Selecting from crystals that contain gallium by density

Among 10 crystals that contain gallium, we seek one whose density is 5.78 g/cm³, to within 0.05 g/cm³. Runs in UPET with PET-OMat-S give the density candidate by candidate.

The following list shows the mean atomic mass, known for all candidates.

| candidate | mean atomic mass (u) |
|---|---|
| GaIn3Sb3As (Cm) | 106.80 |
| Al2GaAs2P (Cm) | 50.75 |
| Al4Ga2Sb3As2P (Pm) | 66.12 |
| GaCuSeS (Cc) | 61.08 |
| Ga3In5Te8 (C2) | 112.75 |
| Al2GaBiSb4 (P-4m2) | 102.46 |
| Al3GaB2As5P (Cm) | 48.16 |
| Sc3GaN4 (P4/mmm) | 32.58 |
| AlGaIn2AsP3 (Pmm2) | 61.77 |
| Ga4InAs5 (I-4) | 76.83 |

Among crystals that contain gallium, earlier results show that a higher mean atomic mass mostly goes with a higher density. This guides the choice. The first candidate is Ga4InAs5, with a density of 5.12 g/cm³. The value is too low. Next comes Al2GaBiSb4, with a higher mean atomic mass of 102.46 u, and it gives 5.08 g/cm³. The result for Al2GaBiSb4 moves away from the target, against the rule of thumb, so the mean atomic mass does not decide everything. Since the value is too low, we choose Ga3In5Te8, whose mean atomic mass is higher at 112.75 u. Its result is 5.79 g/cm³. That is within the tolerance, so this crystal is the one sought. The search stops here.